The question is which of 9 crystals that contain boron has a band gap of 1.25 eV, within 0.20 eV. The band gap is calculated one candidate at a time with HSE06 in the unnamed plane-wave code. The crystal structures were relaxed beforehand with rVV10.

Each candidate's mean atomic mass is already known. The table below shows these values.

```
candidate	structure	mean atomic mass (u)
AlBN2	C2/m	16.5
B2PN	Imm2	16.7
AlGaBN3	P-3m1	24.9
B3SbN4	Amm2	26.3
InBN2	P-6m2	38.4
AlB2N3	Amm2	15.1
BP	P-6m2	20.9
ScB3N4	Amm2	16.7
B3AsN2	P6_3/mmc	22.6
```

For crystals that contain boron, earlier results link the mean atomic mass and the band gap. Where the mean atomic mass is higher, the band gap is mostly smaller. This guides the selection. First, B3SbN4 is calculated. The result is 0.00 eV. The result falls short of the target. So we choose BP, whose mean atomic mass is lower at 20.9 u. Its result is 1.12 eV. The tolerance is met by this crystal. The search took two runs in total.